Using r2SCAN in the unnamed code, I searched for the pressure at which CaCuO2 (P4/mmm) has a Fermi velocity of 6.88 ×10⁵ m/s, within 0.01 ×10⁵ m/s. Keep in mind that calculations could only be done for 0, 5, 10 and 20 GPa.

At 20 GPa, the first calculation comes out at 6.96 ×10⁵ m/s. With the first run at the end of the range already too high, the search could only move one way. Running 10 GPa gave 6.91 ×10⁵ m/s.

From a linear estimate through the last two runs, the target should be near 4.0 GPa. The closest available setting, 5 GPa, gives 6.88 ×10⁵ m/s. That matches 6.88 ×10⁵ m/s within tolerance, so the search is done.